The task is to find, among 10 crystals of three elements, one with a minimum direct gap of 0.558 eV ± 0.070 eV. Candidates are calculated one after another with PBEsol in Quantum ESPRESSO. Earlier calculations give the formation energy for every candidate, as the following table shows.

```
candidate,formation energy (eV/atom)
ZnCd3Se4 (P3m1),-0.56
K2TiO3 (Immm),-2.15
HfSiO4 (I-4m2),-3.03
Sr5As3H (P6_3/mcm),-1.09
Zn4TeS3 (P-4m2),-0.67
Si3Ge4Sn (Pmm2),0.04
Sc3AlN4 (Imm2),-1.75
SiSnC2 (P6_3mc),0.40
GaB2P3 (I-4m2),-0.24
Sc2InN3 (P3m1),-1.16
```

In earlier results for crystals of three elements, those with a higher formation energy mostly had a smaller minimum direct gap. This trend is used to decide which candidate to try next.

1. Starting with Si3Ge4Sn, the calculated minimum direct gap is 0.259 eV.
2. The value is too low. We move to a lower formation energy and take GaB2P3 (-0.24 eV/atom), which gives 0.374 eV.
3. A straight line through the last two results puts the target at a formation energy of about -0.69 eV/atom. Of the remaining candidates, Zn4TeS3 comes nearest (-0.67 eV/atom), and it gives 1.126 eV.
4. The straight line through the two latest results reaches the target at a formation energy near -0.35 eV/atom, so ZnCd3Se4, at -0.56 eV/atom the nearest remaining choice, is calculated next. It gives 0.531 eV.

That is within the tolerance, so this is the crystal the search was meant to find.